Question: what pressure gives LaCo5 (P6/mmm) a lattice parameter a of 4.810 Å, within 0.006 Å? The runs below use PBEsol as implemented in the unnamed plane-wave code. The settings I can compute are limited to 0, 3, 6, 9 and 12 GPa.

Starting at 0 GPa, I get 4.934 Å. The value so far is too high. Since pressure usually shortens the lattice parameters, I moved to 3 GPa, which gives 4.894 Å. The linear estimate from the last two runs is about 9.3 GPa. I run the closest setting, 9 GPa, and get 4.824 Å. Since the last step helped but did not suffice, I go further, to 12 GPa, and obtain 4.792 Å. I stop here without a hit. The target, 4.810 Å, falls between the results for the adjacent settings 9 GPa and 12 GPa, and neither result is close enough. I record 9 GPa as the closest, with 4.824 Å, and a linear estimate of about 10.3 GPa for the point where 4.810 Å would be reached.